## Tuning the mean nearest-neighbour distance of La2SnS2N2 (P-6m2) by pressure

This section determines, by PBEsol calculations in VASP 6.6.1, the pressure for which the mean nearest-neighbour distance of La2SnS2N2 (P-6m2) is 2.459 Å, within 0.001 Å. No settings other than 0, 1, 2 and 3 GPa are accessible to calculation.

At 0 GPa, the first run yields 2.487 Å.

At this stage the result was too high. It is known that pressure usually brings the atoms closer together. Accordingly, the search moved to 2 GPa, where the calculated value was 2.468 Å.

The straight line through the two most recent points crosses the target at about 2.9 GPa. A run at 3 GPa, the nearest available setting, gives 2.459 Å.

This meets the target: at 3 GPa the value is 2.459 Å, after three runs.

In order of execution, the runs were as follows.

```
pressure (GPa)  mean nearest-neighbour distance (Å)
0                                             2.487
2                                             2.468
3                                             2.459
```